We search 11 crystals of three elements for a volume per atom of 10.3 Å³, within 0.8 Å³, and calculate the volume per atom for one candidate at a time with optPBE-vdW in VASP. We already know the mean atomic mass of all candidates, as the following table shows.

```
candidate,structure,mean atomic mass (u)
Te3C4N5,P-1,41.74
BaTiO3,Amm2,46.64
SrCa2Te3,C2/m,91.76
Ga2TeSe2,R3m,85.00
NaAlTe2,I-42d,76.29
SrAuO2,P4/mmm,79.15
Al5InAs6,C222,58.27
AlCuO2,R-3m,30.63
Ru2SiGe,P3m1,75.71
InCuTe2,I-42d,108.39
InCu2Au,P4/mmm,109.72
```

Among crystals of three elements, a higher mean atomic mass mostly goes with a larger volume per atom, according to earlier results. This guides which candidate I pick next.

1. The first candidate is Al5InAs6, and its volume per atom is 24.6 Å³.
2. Because the result is too high, we move to a lower mean atomic mass and choose AlCuO2 (30.63 u). Its result is 10.3 Å³.

The search stops here, after two runs, because this crystal meets the target closely enough.